Matching a target bulk modulus within crystals that contain palladium

I want to find which of 9 crystals that contain palladium has a bulk modulus of 104.41 GPa, within 4.00 GPa. I calculate the bulk modulus one candidate at a time with MACE-MPA-0 in MACE.

I list the volume per atom of each candidate here, as known from earlier calculations.

| candidate | structure | volume per atom (Å³) |
|---|---|---|
| PdSe2 | Pa-3 | 20.42 |
| TiCdPd2 | P4/mmm | 17.03 |
| PdIr3 | Cu3Au type | 14.51 |
| NiPdGe2 | P2_1/m | 15.15 |
| PdRh2O4 | spinel | 12.14 |
| Ag2PdSn | Pm | 18.36 |
| LiMgPdSn | F-43m | 17.25 |
| NiPdRh4S8 | F-43m | 17.07 |
| NiPdBi2 | P-3m1 | 21.43 |

Among crystals that contain palladium, a larger volume per atom has mostly gone with a lower bulk modulus in earlier results, so I let that guide which candidate to try.

For PdSe2, the first candidate, I get 68.71 GPa.

Too low, so I move to a smaller volume per atom and pick Ag2PdSn (18.36 Å³). The result is 78.33 GPa.

Going by a straight line through the last two results, the target lies near a volume per atom of 12.78 Å³. The closest remaining candidate is PdRh2O4, at 12.14 Å³, which gives 165.47 GPa.

Drawing a straight line through the two most recent results, the target corresponds to a volume per atom of roughly 16.50 Å³. Of the candidates left, TiCdPd2 (17.03 Å³) is nearest, and its result is 104.44 GPa.

That matches the target of 104.41 GPa, so the search ends here after four runs.